Question: at which biaxial strain in the (001) plane does Au2PbP2 (Cmcm) reach a density of 10.460 g/cm³, to within 0.020 g/cm³? The answer comes from PET-OMAD-S calculations run in UPET. Runs exist for -1.5, -0.75, 0, +0.75 and +1.5 % and for no other settings.

Starting at 0 %, we get 10.672 g/cm³.

So far the result is too high. We know that stretching a crystal usually lowers its density, so the search moves to +0.75 %. That run gives 10.564 g/cm³.

The last two points, joined by a straight line, hit the target at about +1.47 %. At +1.5 %, the nearest setting on offer, the result is 10.453 g/cm³.

It is within the tolerance, so the search is done after three runs.